At which strain along [0001] under uniaxial stress does the minimum direct gap of B2SbAs (R3m) reach 2.233 eV, within 0.005 eV? We answered this with calculations using HSE06@PBE in GPAW 26.7.0. The crystal structures had been relaxed beforehand with PBEsol. The available runs are restricted to -0.75, 0, +0.75 and +1.5 %, and intermediate settings were not computed.

The first run, at 0 %, gives 2.162 eV. That falls short of the target. To learn which way to move, we ran a second calculation at +1.5 %, with a result of 2.230 eV. The target, 2.233 eV, is thus reached within the tolerance after two runs, and the search ends.